The question was which of 10 crystals of space group Cm has a longitudinal speed of sound of 4.35 km/s, within 0.08 km/s. I calculated the longitudinal speed of sound one candidate at a time with MACE-MPA-0 in MACE 0.3.16.

The table below collects the mean nearest-neighbour distance of the candidates from earlier calculations.

| candidate | mean nearest-neighbour distance (Å) |
|---|---|
| MgInAgSe3 | 2.601 |
| Ga2In4As3P3 | 2.527 |
| TiSiN2O | 1.731 |
| Mg2Zn3CdO6 | 2.006 |
| Al3Ga3As2P4 | 2.400 |
| ScGaInN3 | 2.048 |
| GaIn5As3N3 | 2.260 |
| AlGaIn4As6 | 2.591 |
| AlSbP2 | 2.427 |
| Zr2Ti2SeS7 | 2.465 |

For crystals of space group Cm, previous results suggest that the mean nearest-neighbour distance and the longitudinal speed of sound mostly move in opposite directions. Candidates with a larger mean nearest-neighbour distance should therefore have a lower longitudinal speed of sound, and I chose on that basis. I started with Al3Ga3As2P4, which gave 6.21 km/s. To bring the value down, I chose MgInAgSe3, with a larger mean nearest-neighbour distance of 2.601 Å, and it gave 3.54 km/s. A linear estimate from the last two results gives a mean nearest-neighbour distance of about 2.540 Å. The nearest candidate still left was Ga2In4As3P3 (2.527 Å), which gave 4.49 km/s. Drawing a straight line through the last two points suggests a mean nearest-neighbour distance of roughly 2.538 Å. The closest remaining candidate is AlGaIn4As6, at 2.591 Å, which gave 4.16 km/s. Unfortunately, the search ended without finding it. What the results and the search rule point to is a mean nearest-neighbour distance between 2.527 Å and 2.591 Å, and there is no untested candidate left in that range. The closest value was that of Ga2In4As3P3, at 4.49 km/s.